Searching crystals of two elements for a wanted shear modulus

The task: among 12 crystals of two elements, find one whose shear modulus is 27.1 GPa, within 3.0 GPa. We run SevenNet-l3i5 in SevenNet for one crystal at a time.

We already know the volume per atom of each candidate from earlier calculations:

| candidate | volume per atom (Å³) |
|---|---|
| Ge7C (Amm2) | 20.748 |
| Ag2Au7 (P-31m) | 18.086 |
| Ge3N4 (I-43d) | 11.595 |
| SiC (R3m) | 10.497 |
| YSb (rock salt) | 29.989 |
| FeCo7 (P-6m2) | 10.815 |
| K3Bi (Fm-3m) | 41.565 |
| GdAs (rock salt) | 25.572 |
| Ga2Ru (P4/mmm) | 17.076 |
| Si11Ge3 (R3m) | 21.102 |
| SiGe3 (P-4m2) | 22.816 |
| CuRh (WC type) | 13.301 |

Earlier results give us a rule of thumb for crystals of two elements. When the volume per atom is larger, the shear modulus is mostly lower. This guides which candidate we try.

1. We begin with SiC and get 124.9 GPa.
2. This is too high, so we go to a crystal with a larger volume per atom. That is YSb, with 29.989 Å³. Its result is 28.7 GPa.

The search is over after two runs: this crystal is the one we were looking for.